Here the question is which of 11 crystals of four elements reaches a band gap of 2.48 eV, give or take 0.20 eV. The band gap is computed for one candidate at a time, with r2SCAN0 in VASP. For all candidates, the mean atomic mass is known in advance:

```
candidate    structure  mean atomic mass (u)
Mg2Al3GaO8        R-3m                    23
ZnSiSbP     I2_12_12_1                    62
Cu2HgSiSe4       I-42m                    84
Ba2ZrSnO6        Fm-3m                    58
Li2HgSiSe4       I-42m                    70
ZnSiSbAs    I2_12_12_1                    73
AlInAsP           P3m1                    62
MgBeCd2Te4        P3m1                    96
MgBeHg2Te4        P3m1                   118
HfBeAg2S4        I-42m                    66
InCdPS             R3m                    73
```

We can use a trend from earlier results for crystals of four elements: those with a higher mean atomic mass mostly show a smaller band gap. Starting with HfBeAg2S4, we obtain 3.87 eV. The value is too high. Cu2HgSiSe4, whose mean atomic mass is higher at 84 u, comes next and gives 1.90 eV. The result lies below the target, so we pick InCdPS, whose mean atomic mass of 73 u is lower. Its result is 2.55 eV. This crystal meets the target within the tolerance, and no further candidates need to be checked.